## The density of RbAuSe (Cmcm) as a function of biaxial strain in the (001) plane, and where it hits the target

The aim is to find the biaxial strain in the (001) plane at which RbAuSe (Cmcm) has a density of 6.22 g/cm³, to within 0.01 g/cm³. The runs use PBEsol in Quantum ESPRESSO 7.5. We can only run the calculations at -2, -1, 0, +1 and +2 %.

We start at 0 % and get 6.29 g/cm³.
So far the result is too high. We know that stretching a crystal usually lowers its density, so the next run uses +1 %. It gives 6.22 g/cm³.
That result is close enough to the target of 6.22 g/cm³, and we stop after two runs.